The aim was to find, among 12 crystals that contain selenium, one whose effective hole mass is 0.21 mₑ to within 0.01 mₑ. I used PBEsol+D3 in SIESTA 5.4.2 and calculated one candidate at a time. Earlier calculations give the minimum direct gap of all candidates, as listed below.

| candidate | minimum direct gap (eV) |
|---|---|
| Zn5Te4Se (I-4) | 1.4 |
| Al4Te2SeS (P3m1) | 1.1 |
| Ga2In2Se3S (P3m1) | 0.4 |
| MgCd2Se3 (P3m1) | 1.2 |
| MgZnSe2 (R3m) | 1.8 |
| Mg2HgSe2S (I-4m2) | 1.3 |
| Mg2HgTe2Se (I-4m2) | 1.0 |
| Zn3CdSe2S2 (Cmm2) | 1.5 |
| Mg5Se2S3 (R3m) | 2.7 |
| SrMgSe2 (R-3m) | 2.4 |
| Mg3Cd4Te6Se (Cm) | 1.4 |
| Cd5TeSe2S2 (I-4m2) | 0.6 |

Among crystals that contain selenium, earlier results show that those with a larger minimum direct gap mostly have a larger effective hole mass. I used this to guide the choice.

The first candidate is Mg3Cd4Te6Se, and its effective hole mass comes out as 0.30 mₑ. That is too high, so I turned next to a crystal with a smaller minimum direct gap: Mg2HgTe2Se, whose minimum direct gap is 1.0 eV. It gives 0.26 mₑ. Since the result is too high, the next candidate has a smaller minimum direct gap. I chose Cd5TeSe2S2 (0.6 eV), which gives 0.21 mₑ. So this is the crystal that the search was meant to find, reached after three runs.